At which biaxial strain in the (0001) plane does the strain normal to the plane of Ga2SbP (P3m1) come to -0.61 %, within 0.10 %? We answer this with SevenNet-0 calculations in SevenNet. Runs are possible only at -2, -1, +1 and +2 %.

We start at +2 % and obtain -1.21 %.

So far the result is too low, and a crystal that is stretched in a plane usually gets thinner across it. The search therefore moves to -1 %, giving 0.70 %.

The last two runs, joined by a straight line, point to about +1.1 %. The nearest setting available is +1 %, which gives -0.62 %.

That lies within tolerance of the target of -0.61 %. The search ends after three runs.